For Si7C (Amm2), we vary the strain along [010] under uniaxial stress until the volume per atom matches 17.218 Å³ within 0.007 Å³. All runs use Tersoff in LAMMPS 22 Jul 2025. The available settings are limited to -1, -0.5, 0, +0.5 and +1 %.

The first run, at 0 %, gives 17.167 Å³. We know that stretching a crystal usually gives it more volume. As the present value is too low, the search continues with +1 % and obtains 17.239 Å³.

A linear estimate from the last two runs places the target near +0.71 %. We run the closest available setting, +0.5 %, and obtain 17.202 Å³. No setting meets the tolerance. The target of 17.218 Å³ lies between the results for +0.5 % and +1 %, which are neighbouring settings, but neither result falls within the tolerance. The closer of the two is +0.5 %, with 17.202 Å³. A linear interpolation between the two results reaches the target at about +0.72 %.